**Tuning the lattice parameter a of Cd4HgSe4S (R3m) by pressure**

Sought: the pressure that gives Cd4HgSe4S (R3m) a lattice parameter a of 4.11 Å ± 0.01 Å. Method: Stillinger-Weber. Program: LAMMPS 22 Jul 2025. Calculations are available only at 0, 2, 4 and 6 GPa.

Starting at 0 GPa, the value obtained is 4.25 Å. The result is too high. The next setting, 2 GPa, was taken on the side indicated by the fact that pressure usually shortens the lattice parameters. It gave 4.20 Å. A straight line through the last two runs reaches the target at about 5.6 GPa. The nearest available setting is 6 GPa, which gives 4.11 Å. This satisfies the tolerance for the target value 4.11 Å, and the search ends after three runs.